### Selection among crystals of three elements by band gap

This section searches 12 crystals of three elements for a band gap of 0.870 eV within 0.100 eV, calculating one candidate at a time with PBEsol in GPAW with local orbitals. The following table lists the candidates together with the mean atomic mass of each, already known.

\begin{tabular}{lrr}
\hline
candidate & structure & mean atomic mass (u) \\
\hline
NbVO4 & Pmma & 35 \\
AlGa3Sb4 & P3m1 & 90 \\
LiPSe2 & Cc & 49 \\
ScAl2F9 & P4/mmm & 22 \\
ScBiO3 & R3c & 60 \\
Al5Sb2As3 & Cm & 60 \\
In4SbP3 & I-42m & 84 \\
Fe4SbAs & P4mm & 70 \\
CdSnSe2 & P4/mmm & 97 \\
Rb2SbBr6 & Fm-3m & 86 \\
TiPtGe2 & Pmn2\_1 & 97 \\
ZrVF6 & Fm-3m & 32 \\
\hline
\end{tabular}

Earlier results for crystals of three elements show that those with a higher mean atomic mass mostly have a smaller band gap. This guides the choice of the next candidate.

ScAl2F9 is calculated first and gives 5.308 eV. Too high a result calls for a higher mean atomic mass. The candidate CdSnSe2, at 97 u, gives 0.000 eV. The value lies below the target. Choosing a lower mean atomic mass, the next candidate is In4SbP3 at 84 u, giving 0.197 eV. The last two results, connected by a straight line, point to a mean atomic mass of about 40 u. The next candidate is therefore NbVO4, whose mean atomic mass of 35 u is closest. Its result is 0.000 eV. The rule of thumb fails for NbVO4, whose result moved away from the target. Factors other than the mean atomic mass evidently contribute, and further candidates are examined. Being below the target, the result points to a crystal with a lower mean atomic mass. For ZrVF6, with 32 u, the calculation gives 0.897 eV. Since this crystal matches the target of 0.870 eV, the search concludes with it.